## Crystals that contain antimony screened for mean nearest-neighbour distance

The question is which of 15 crystals that contain antimony has a mean nearest-neighbour distance of 2.830 Å, within 0.020 Å. I calculated the mean nearest-neighbour distance for one candidate at a time, with rev-vdW-DF2 in VASP.

This table lists the known mean atomic mass of every candidate.

```json
[
  {"candidate": "Ge2SnSb2S6", "structure": "R3m", "mean atomic mass (u)": 64},
  {"candidate": "PdSb4", "structure": "Ccce", "mean atomic mass (u)": 119},
  {"candidate": "CoSbSO2", "structure": "Pmm2", "mean atomic mass (u)": 49},
  {"candidate": "Ge2SbS2I3", "structure": "Cmcm", "mean atomic mass (u)": 89},
  {"candidate": "SbAs3Te4Se2", "structure": "Pm", "mean atomic mass (u)": 101},
  {"candidate": "GaSb3Te2Se4", "structure": "Cm", "mean atomic mass (u)": 101},
  {"candidate": "GeSnBi2Sb2Te8", "structure": "C2/m", "mean atomic mass (u)": 134},
  {"candidate": "BiSb3Te3Se3", "structure": "Cm", "mean atomic mass (u)": 119},
  {"candidate": "BiSbS4", "structure": "P-1", "mean atomic mass (u)": 76},
  {"candidate": "GeBiSbTe4", "structure": "P2/m", "mean atomic mass (u)": 131},
  {"candidate": "Sb2TeSe", "structure": "P3m1", "mean atomic mass (u)": 113},
  {"candidate": "Ge2Sb2Te5", "structure": "R3m", "mean atomic mass (u)": 114},
  {"candidate": "ZrWSb2Cl2", "structure": "P-6m2", "mean atomic mass (u)": 98},
  {"candidate": "SiPbSbP", "structure": "R3m", "mean atomic mass (u)": 97},
  {"candidate": "SnSb2Te2S2", "structure": "R3m", "mean atomic mass (u)": 97}
]
```

Earlier results tell us something about crystals that contain antimony. When the mean atomic mass is higher, the mean nearest-neighbour distance is mostly larger too. I relied on that.

The search began with Ge2SnSb2S6. That gives 2.633 Å.

The result is below the target. I moved to a crystal with a higher mean atomic mass, Ge2SbS2I3 with 89 u. It comes out at 2.754 Å.

That is too low. So the next candidate has a higher mean atomic mass: SiPbSbP, at 97 u. It gives 2.451 Å.

The rule of thumb doesn't hold for SiPbSbP. Its result moved away from the target, so mean atomic mass is not the whole story. With the value below the target, we moved to GeBiSbTe4, whose mean atomic mass of 131 u is higher, and found 3.016 Å.

That is too high. So the next candidate has a lower mean atomic mass: Sb2TeSe, at 113 u. It gives 2.956 Å.

The value is too high. Next came SbAs3Te4Se2, with a lower mean atomic mass of 101 u. That gives 2.837 Å.

That settles it, after six runs in total.